Tuning the density of GaAs (wurtzite) through the biaxial strain in the (11-20) plane

The question for GaAs (wurtzite) is this: at which biaxial strain in the (11-20) plane does its density come to 5.01 g/cm³, within 0.02 g/cm³? Calculations with HSE06 in VASP 6.6.1 will tell us. The only settings at which we can run the calculation are -3, -1.5, 0, +1.5 and +3 %.

Starting at -3 %, we obtain 5.48 g/cm³. To correct a value that is too high, we use the fact that stretching a crystal usually lowers its density. It points to -1.5 % as the next setting, for which we find 5.36 g/cm³.

Fitting a straight line to the last two points, we expect the target at about +2.9 %, so the next run is at +3 %, the nearest available setting. It yields 5.02 g/cm³. This meets the target of 5.01 g/cm³ within the tolerance, which brings the search to an end.